At what share of Y replaced by Hf does the linear thermal expansion coefficient at 300 K of YB2 (P6/mmm) come to 6.1 ×10⁻⁶/K, within 0.1 ×10⁻⁶/K? This is settled by calculations with UPET 0.3.1 using PET-OMAD-S. Calculations are available only at 0, 33.3, 66.7 and 100 %, so the answer has to be drawn from these settings.

Starting at 33.3 %, one obtains 7.0 ×10⁻⁶/K. This value is too high, and since a single run cannot show which direction to take, a second run is made at 66.7 %, giving 6.1 ×10⁻⁶/K. This lies within the tolerance, and the search ended there.